The task is to find, among 9 crystals that contain magnesium, one with a band gap of 1.86 eV within 0.09 eV. Candidates are calculated one by one with PBEsol in FLEUR. Before these calculations, the structures had been relaxed with PBE.

The table lists the known mean atomic mass of every candidate.

```
candidate   structure  mean atomic mass (u)
MgZn3Te4         Pmm2                  91.4
MgZnSe2        P6_3mc                  61.9
Mg2Zn3O5          R3m                  32.5
Mg2Zn2SeS3       Amm2                  44.3
MgS            P6_3mc                  28.2
MgNiO2           R-3m                  28.7
Mg4ZrN4         P-43m                  27.2
MgIn2As2         R-3m                  80.8
MgNi        CsCl type                  41.5
```

For crystals that contain magnesium, earlier results link a higher mean atomic mass to a smaller band gap in most cases. The choice of the next candidate follows this trend.

Starting with MgS, the result is 3.22 eV. This is too high, so the next candidate has a higher mean atomic mass: MgZnSe2, at 61.9 u. It gives 1.43 eV. This is too low, so the next candidate has a lower mean atomic mass: Mg2Zn2SeS3, at 44.3 u. It gives 1.97 eV. No untried candidate has a mean atomic mass between 44.3 u and 61.9 u, the range in which the results and the search rule place the wanted crystal. The search therefore stops without a find. Of the crystals computed, Mg2Zn2SeS3 came closest, at 1.97 eV.